Screening crystals of space group P-4m2 for a target Fermi velocity

Using LDA in Quantum ESPRESSO, I calculate the Fermi velocity of 11 crystals of space group P-4m2 one at a time until one reaches 4.138 ×10⁵ m/s within 0.100 ×10⁵ m/s. Earlier calculations provide the volume per atom for all candidates, as follows.

```
candidate,volume per atom (Å³)
Al2AsN,15.236
Tl2BiSb,37.124
Ge2SnC,18.682
GaSbN2,14.164
Si2GeC,14.559
WSiC2,11.448
BeSnS2,20.250
BeCuS2,14.927
Cu2NF,10.988
NbSiC2,11.992
MoSiC2,11.393
```

Among crystals of space group P-4m2, a larger volume per atom has mostly gone with a higher Fermi velocity in earlier results, and this guides my choice.

I start with WSiC2, which gives 4.028 ×10⁵ m/s. The result is below the target. Next is NbSiC2, with a larger volume per atom of 11.992 Å³, which gives 3.409 ×10⁵ m/s. The result for NbSiC2 moved away from the target, against the rule of thumb, so the volume per atom is not all that counts. I continue the search. Since the result was too low, we chose Ge2SnC, with a larger volume per atom of 18.682 Å³. It gave 5.788 ×10⁵ m/s. Linear estimate from the last two runs: a volume per atom of about 14.042 Å³. Of those left, GaSbN2 (14.164 Å³) is nearest and gives 4.181 ×10⁵ m/s. With this crystal the search is complete after four runs.